Matching of a target ionisation energy within a set of films that contain tellurium

Calculations with PBEsol+D3 in SIESTA 5.4.2 are used to find, among 8 films that contain tellurium, a crystal whose ionisation energy equals 5.166 eV to within 0.020 eV. Only one candidate is calculated at a time. The candidates are listed below together with their mean nearest-neighbour distance, taken from earlier calculations.

```
candidate	crystal structure	film	mean nearest-neighbour distance (Å)
CdTe(110)	zinc blende	18.4 Å	2.7744
ZnTe(10-10)	–	7 Å, Te at the surface	2.5812
Zn2TeSe(10-10)	–	7 Å, Se at the surface	2.4588
ZnHg2Te3(010)	Imm2	20.6 Å	2.6970
HgTe(10-10)	wurtzite	12.0 Å	2.7715
Zn3Te2Se(11-20)	P3m1	8.5 Å	2.5197
Hg5TeSe4(100)	I-4m2	6.6 Å	2.6560
HgCdTe2(100)	Pmn2_1	4.6 Å	2.7502
```

Among films that contain tellurium, earlier results indicate that the ionisation energy is mostly lower where the mean nearest-neighbour distance is larger. This trend was used in selecting candidates.

The search is started with ZnTe(10-10), which gives 5.236 eV.

As the value exceeds the target, a candidate with a larger mean nearest-neighbour distance is chosen, namely Hg5TeSe4(100) (2.6560 Å), which yields 5.159 eV.

As this value lies within the tolerance of the target, the search among the crystals was concluded with this candidate.